Which of 12 crystals of space group P6/mmm has a Debye temperature of 1106 K, within 10 K? To answer this, the Debye temperature is computed for each candidate in turn, with PET-OMat-S in UPET.

Earlier calculations give the following values of mean nearest-neighbour distance for the candidates.

```
candidate    mean nearest-neighbour distance (Å)
HfMn6Ge2Sn4                               2.6213
TiFe6Si6                                  2.3990
VB2                                       1.9201
ZrFe6Si6                                  2.4121
HfFe6Si6                                  2.4082
Li2Zn                                     2.6017
CaZrCo10                                  2.4765
ThV2H2                                    2.0447
ZnCo                                      2.4732
LaYCo6Sn4                                 2.6623
LaFe5                                     2.5733
YbPt5                                     2.7435
```

For crystals of space group P6/mmm, a larger mean nearest-neighbour distance has in earlier results usually been accompanied by a lower Debye temperature. The next candidate was selected accordingly. Starting with HfFe6Si6, the calculated value is 505 K. The value falls short of the target. The next candidate therefore has a smaller mean nearest-neighbour distance: ThV2H2, at 2.0447 Å, which gives 334 K. For ThV2H2, the value departs from the target against the expected trend. This shows that other factors besides the mean nearest-neighbour distance play a part. The search continues. Since the result is too low, VB2 is chosen next for its smaller mean nearest-neighbour distance of 1.9201 Å. Its calculated value is 1112 K. This crystal is therefore the one sought.